Target ionisation energy within films with (100) faces

Goal: find which of 11 films with (100) faces has an ionisation energy of 5.14 eV, within 0.10 eV. We calculate the ionisation energy one candidate at a time with PBE in Quantum ESPRESSO.

From earlier calculations we already know the band gap for every candidate. Here they are:

| candidate | crystal structure | film | band gap (eV) |
|---|---|---|---|
| BaSrZr2O6(100) | I-42m | 5.9 Å | 3.550 |
| HfTiO4(100) | Pmn2_1 | 7.8 Å | 3.916 |
| AlCuH4(100) | Cmmm | 5.9 Å | 0.636 |
| AlIn2N3(100) | – | 10 Å, In at the surface | 0.775 |
| Zn5TeSe4(100) | I-4m2 | 4.1 Å | 1.964 |
| Pb5SeS4(100) | C2/m | 6.2 Å | 0.732 |
| SnSiO4(100) | P-42_1m | 9.1 Å | 1.844 |
| TiSnO4(100) | I-4m2 | 3.9 Å | 2.777 |
| Ba4In2Te2S5(100) | P4/mbm | 4.2 Å | 1.640 |
| Li2SO4(100) | P2_1/c | 8.1 Å | 5.814 |
| MgZnF4(100) | Cmmm | 6.7 Å | 4.387 |

In earlier results for films with (100) faces, those with a larger band gap mostly showed a higher ionisation energy. So we lean on the band gap when choosing.

Run 1 is SnSiO4(100), and the ionisation energy comes out as 7.38 eV.

Too high, so we chose AlCuH4(100), with a smaller band gap of 0.636 eV. It gives 4.72 eV.

From a straight line through the last two results, we'd want a band gap near 0.827 eV. AlIn2N3(100) comes nearest (0.775 eV) and gives 5.16 eV.

So this crystal is the one the search was after. Done after three runs.